Crystals of space group I-4 screened for a target static permittivity

From a set of 10 crystals of space group I-4, a crystal with a static permittivity of 6.45 (tolerance 0.20) is sought. The calculations are carried out with PBE in VASP, for one candidate at a time. Previous calculations give the following values of the minimum direct gap for the candidates.

```
candidate  minimum direct gap (eV)
AlPO4                          5.7
Si5GeN8                        3.7
GaPO4                          4.9
LiZnPS4                        3.1
LiCdPO4                        3.7
ZnAl2Se4                       2.1
CsLiMoO4                       4.5
BPO4                           7.4
SnCO4                          3.2
Zr2HfSiO8                      4.2
```

Earlier results for crystals of space group I-4 show that those with a larger minimum direct gap mostly have a lower static permittivity. This trend guides the choice of the next candidate.

The search begins with AlPO4, for which the calculated static permittivity is 3.78. Too low. The search turns to GaPO4, whose minimum direct gap of 4.9 eV is smaller, and finds 4.75. With the value too low, Zr2HfSiO8 is chosen next for its smaller minimum direct gap of 4.2 eV. The calculation returns 22.53. Linear estimation from the two latest results points to a minimum direct gap near 4.8 eV. The remaining candidate closest to this is CsLiMoO4 (4.5 eV), for which the result is 6.58. This lies within the tolerance around the target of 6.45, so this crystal is the one sought. The search required four runs.